**Adjusting share of S replaced by Se to reach a given lattice parameter b in Mo2TeS3 (single layer)**

For Mo2TeS3 (single layer), the share of S replaced by Se giving a lattice parameter b of 11.077 Å, within 0.020 Å, is located through PBEsol calculations in Quantum ESPRESSO. The answer must come from runs at 0, 16.7, 66.7, 83.3 and 100 %, since these are the only settings that can be computed.

The first run, at 66.7 %, gives 11.334 Å. Above target, direction unknown. Next run at 16.7 %: 11.153 Å. Not far enough yet. A run further on, at 0 %, gives 11.075 Å. With this result inside the tolerance, the search ends. It took three runs.